For NdTaO4 (P2/c), the task is to tune the biaxial strain in the (010) plane until the in-plane stress is −6.51 GPa, within 0.60 GPa. Each setting is calculated with PBEsol in VASP 6.6.1. The available settings are -2, -1, +1 and +2 %, and any answer must come from this list.

A first run at +1 % yields 2.97 GPa. Our current value was too high. Physics helps here: more stretching needs more tensile stress. That fixes the side of the next setting, −1 %, and the run there gave −3.12 GPa. A straight line through the last two runs reaches the target at about −2.1 %. The nearest setting available is −2 %, and it gives −6.38 GPa. This result is inside the tolerance, so the search is complete.

Here is the full list of runs described in this section, in the order in which they were carried out.

```
strain (%),in-plane stress (GPa)
1,2.97
-1,-3.12
-2,-6.38
```